At which biaxial strain in the (0001) plane does the volume per atom of CoNiRuSi6 (P3m1) come to 13.82 Å³, within 0.02 Å³? The question is addressed by calculations with MACE-MPA-0, carried out in MACE. Calculations are available only at 0, +1, +2 and +3 %, so the question can be answered only for these settings.

Starting at +2 %, the calculation returns 14.08 Å³.

It is known that stretching a crystal usually gives it more volume. With the current value too high, the search therefore continues at 0 %, where the result is 13.82 Å³. This lies within the tolerance, and the search ends.